# Selecting a crystal with a set minimum direct gap from crystals that contain oxygen

Task: find which of 14 crystals that contain oxygen has a minimum direct gap of 4.52 eV, within 0.20 eV. The minimum direct gap is calculated for one candidate at a time with LAK in VASP 6.6.1. Geometries were relaxed with PBEsol in a preceding step. Known mean atomic mass for all candidates:

```json
[
  {"candidate": "TiSiO4", "structure": "Cmmm", "mean atomic mass (u)": 23.32},
  {"candidate": "MgAl2O4", "structure": "spinel", "mean atomic mass (u)": 20.32},
  {"candidate": "HgAs2O6", "structure": "P-31m", "mean atomic mass (u)": 49.60},
  {"candidate": "AgReO4", "structure": "I4_1/a", "mean atomic mass (u)": 59.68},
  {"candidate": "LiHf2AlO6", "structure": "Pmm2", "mean atomic mass (u)": 48.69},
  {"candidate": "ZrTiPb2O6", "structure": "P4/mmm", "mean atomic mass (u)": 64.95},
  {"candidate": "NbPb2BiO6", "structure": "Pmm2", "mean atomic mass (u)": 81.23},
  {"candidate": "HfSiO4", "structure": "P-4m2", "mean atomic mass (u)": 45.10},
  {"candidate": "ZrSiO4", "structure": "I4_1/amd", "mean atomic mass (u)": 30.55},
  {"candidate": "AlGaO3", "structure": "Cm", "mean atomic mass (u)": 28.94},
  {"candidate": "Zn3CdO4", "structure": "P3m1", "mean atomic mass (u)": 46.57},
  {"candidate": "ZrHfSn2O6", "structure": "Fm-3m", "mean atomic mass (u)": 60.31},
  {"candidate": "Zr3TiO8", "structure": "P-4m2", "mean atomic mass (u)": 37.46},
  {"candidate": "SrSc2HfO6", "structure": "Imm2", "mean atomic mass (u)": 45.20}
]
```

In earlier results on crystals that contain oxygen, mean atomic masses and minimum direct gaps mostly move in opposite directions, a higher mean atomic mass going with a smaller minimum direct gap. The search relies on this.

Run 1: LiHf2AlO6, giving 3.33 eV.

Next, with a lower mean atomic mass: Zr3TiO8 (37.46 u), giving 2.89 eV.

For Zr3TiO8, the result moved the wrong way despite its mean atomic mass, so the rule of thumb is not exact. The search goes on. To raise the result, MgAl2O4 is tried, with a lower mean atomic mass of 20.32 u. It gives 6.39 eV.

Linear estimate: mean atomic mass of about 29.48 u. Nearest remaining candidate: AlGaO3 (28.94 u), giving 4.40 eV.

With this crystal the target 4.52 eV is met, and the search ends after four runs.